# The pressure that gives KBr (rock salt) a chosen density

This entry records a search for the pressure at which KBr (rock salt) attains a density of 2.931 g/cm³ to within 0.030 g/cm³, using PET-OMat-S+D3(BJ) in UPET. For this question the available runs cover 0, 1, 2 and 4 GPa only.

The opening run is made at 0 GPa and comes out at 2.788 g/cm³.
So far the result is too low. It is known that pressure raises the density, so 2 GPa is the natural next step, and it gives 3.076 g/cm³.
By a linear estimate from the last two runs, the target should lie near 1.0 GPa. Using the closest available setting, 1 GPa, gives 2.949 g/cm³.
This result lies within the tolerance, and the search ends.

The table that follows lists each of these runs in turn, in the order they were made.

```
pressure (GPa)  density (g/cm³)
0                         2.788
2                         3.076
1                         2.949
```